**Search over strain along [110] under uniaxial stress for a given transverse strain in Ge (diamond)**

Tersoff calculations in LAMMPS are used to find at which strain along [110] under uniaxial stress the transverse strain of Ge (diamond) equals −0.083 %, within 0.020 %. Calculations can be carried out only at the following settings: -1, -0.5, +0.5 and +1 %.

The search starts at −0.5 %, which gives 0.094 %.

It is known that a crystal that is stretched in one direction usually shrinks across it. With the current value too high, the search moves to +0.5 %, and the run returns −0.091 %.

The search is complete, since this value is within the tolerance.

An interpolation between the runs places exactly −0.083 % at about +0.457 %.